Which of the films that contain selenium has the wanted minimum direct gap

We look among 16 films that contain selenium for one whose minimum direct gap is 2.09 eV, to within 0.08 eV. Each candidate is calculated separately with PBE in the unnamed plane-wave code. The table lists the mean nearest-neighbour distance of every candidate, taken from earlier calculations.

```
candidate	crystal structure	film	mean nearest-neighbour distance (Å)
MgZn3Se2S2(11-20)	P3m1	8.0 Å	2.3676
Mg6Te2SeS3(10-10)	P31m	6.4 Å	2.4832
Sn2SeS(11-20)	R-3m	8.4 Å	2.6969
PbSe(110)	rock salt	13.2 Å	2.9056
CdSe(110)	–	9 Å, Se at the surface	2.6251
Zn2SeS(11-20)	P3m1	5.9 Å	2.3442
ZnCd3Se2S2(010)	Cm	4.2 Å	2.4160
Zr2SeO3(010)	–	10 Å, Se at the surface	2.2158
GeSnTeSe(11-20)	R3m	19.1 Å	2.7597
Hg5Te3Se2(11-20)	R3m	9.2 Å	2.7071
Na2Nb2SeO5(10-11)	–	9 Å, Se at the surface	2.0432
ZnSe(11-20)	wurtzite	6.1 Å	2.4230
Zn2Hg2TeSe2S(11-20)	R3m	4.3 Å	2.4481
Pb2SeS(110)	P4mm	9.2 Å	2.8432
SnPb3Te3Se(110)	P4/mmm	6.4 Å	2.9675
Mg4TeSe3(11-20)	R3m	4.3 Å	2.5411
```

Earlier results on films that contain selenium link the two properties. Where the mean nearest-neighbour distance is larger, the minimum direct gap is mostly smaller, and this guides which candidate to try.

1. We start with Na2Nb2SeO5(10-11), which gives 2.53 eV.
2. Since that is too high, we pick a crystal with a larger mean nearest-neighbour distance, namely Zr2SeO3(010) at 2.2158 Å. It gives 2.02 eV.

This crystal meets the condition, and the search ends here.